The net spin moment per atom of crystals of four elements and the search for a given value

I searched 11 crystals of four elements for a net spin moment per atom of 0.20 μB, allowing 0.03 μB. The calculations were made with r2SCAN in VASP 6.6.1, one candidate after another. All structures had first been relaxed with PBE, and the calculations were made on those. The table below lists the density of states near the Fermi level of each candidate, as known from earlier calculations.

```
candidate            DOS within 0.2 eV of the Fermi level (states/eV per atom)
CrFeBAs (Pmn2_1)                                                          0.53
Al2CoPtRu2 (P4mm)                                                         0.52
Ba2CoNiTe4 (P4mm)                                                         0.50
AlCoRuSn (P4mm)                                                           0.29
GaNiPtRe (F-43m)                                                          0.78
MnFeNiPt (Pmmm)                                                           0.51
FeMoSbP (Pm)                                                              0.61
K2OsBrCl5 (I4mm)                                                          0.48
FeNi4Pd2Pt (P4mm)                                                         0.98
Na2Ti2Sb2O (I4/mmm)                                                       0.32
Ca2NbMnO6 (P4/mmm)                                                        0.09
```

The search was guided by a trend seen in earlier results for crystals of four elements, namely that a higher density of states near the Fermi level mostly comes with a larger net spin moment per atom.

The first candidate was GaNiPtRe, for which the net spin moment per atom came out as 0.46 μB.

That is too high, so I took a crystal with a lower density of states near the Fermi level next: FeMoSbP, with a density of states near the Fermi level of 0.61 states/eV per atom. It gave 0.44 μB.

Since this exceeds the target, I turned to a crystal with a lower density of states near the Fermi level, namely Ba2CoNiTe4 (0.50 states/eV per atom), and obtained 0.26 μB.

On a straight line through the two latest results, the target corresponds to a density of states near the Fermi level of about 0.46 states/eV per atom. Among the remaining crystals, K2OsBrCl5 is closest at 0.48 states/eV per atom. It gave 0.22 μB.

This crystal is therefore the one sought, found after four runs.